The aim is to determine the strain along [1-100] under uniaxial stress for which Zn3CdSe2S2 (P3m1) attains a mean nearest-neighbour distance of 2.4209 Å, within a tolerance of 0.0008 Å. The calculations are carried out in LAMMPS with Stillinger-Weber. Calculations are available only at the following settings: -2.4, -1.2, 0, +1.2 and +2.4 %.

At 0 %, the initial calculation yields 2.4176 Å. So far the result is too low. It is known that stretching a crystal usually moves its atoms apart. The search therefore moves to +1.2 %, which yields 2.4192 Å. Linear estimation from the two latest results suggests a setting of about +2.5 %. The nearest one available, +2.4 %, returns 2.4211 Å. The result is within the tolerance, so no further run is needed. In total, three runs were made.